## Setting the uniaxial stress of TaN (P-62m) through the choice of strain along [0001] under uniaxial stress

At which strain along [0001] under uniaxial stress does the uniaxial stress of TaN (P-62m) come to −3.2 GPa, within 0.6 GPa? This is determined with MACE-MPA-0 in MACE. Calculations are available only at -1.6, -0.8, +0.8 and +1.6 %.

The calculation at −1.6 % comes first and gives −6.0 GPa. The result is too low. It is known that more stretching needs more tensile stress, which points to −0.8 %. The run at −0.8 % gives −2.9 GPa. The target of −3.2 GPa is thus met within tolerance, after two runs.